Calculations with r2SCAN+rVV10 in VASP are used to find the biaxial strain in the (0001) plane at which the band gap of MoTeSe (P-6m2) comes to 0.527 eV, allowing a deviation of 0.010 eV. Structural relaxation preceded these calculations and was carried out with PBE+D3(BJ). Only the settings 0, +0.5, +1 and +1.5 % are accessible to calculation.

The initial run is made at 0 %. It gives 0.691 eV. A value that is too high at the extreme setting used first confines the search to one side. Accordingly, the next run is made at +1 % and gives 0.532 eV. It agrees with the target of 0.527 eV within the tolerance, which concludes the search.